### Screening crystals of space group P3m1 that contain carbon for a crystal with a given elastic constant C11

Suppose we need a crystal with an elastic constant C11 of 299 GPa, within 10 GPa, from a set of 11 crystals of space group P3m1 that contain carbon. Calculations with r2SCAN in the unnamed code are done for one candidate after another.

The following table gives the formation energy of the candidates, as found in earlier calculations.

<table>
<tr><th>candidate</th><th>formation energy (eV/atom)</th></tr>
<tr><td>V2WCN2</td><td>−0.874</td></tr>
<tr><td>HfWC</td><td>−0.487</td></tr>
<tr><td>TiTa3Al2C2</td><td>−0.694</td></tr>
<tr><td>NbVC</td><td>−0.547</td></tr>
<tr><td>Ta3WC2</td><td>−0.565</td></tr>
<tr><td>HfSiC2</td><td>−0.203</td></tr>
<tr><td>TiNb2GeC4</td><td>−0.009</td></tr>
<tr><td>Hf2TaC2N</td><td>−1.231</td></tr>
<tr><td>TaNbC</td><td>−0.678</td></tr>
<tr><td>Nb2WCN2</td><td>−0.892</td></tr>
<tr><td>ZrHf2CN2</td><td>−1.686</td></tr>
</table>

The choice is guided by a trend seen in earlier results for crystals of space group P3m1 that contain carbon: a higher formation energy mostly comes with a lower elastic constant C11.

1. We begin with TiTa3Al2C2, which gives 361 GPa.
2. Being above the target, this points to a higher formation energy, so we try HfWC at −0.487 eV/atom. It yields 438 GPa.
3. With HfWC the result moved away from the target, so the formation energy does not account for everything. Since the result is too high, we move to TiNb2GeC4, whose formation energy of −0.009 eV/atom is higher. Its result is 283 GPa.
4. A linear estimate from the last two results suggests a formation energy near −0.058 eV/atom. The closest remaining candidate is HfSiC2, at −0.203 eV/atom, which yields 304 GPa.

This crystal is the one we were looking for, found after four runs.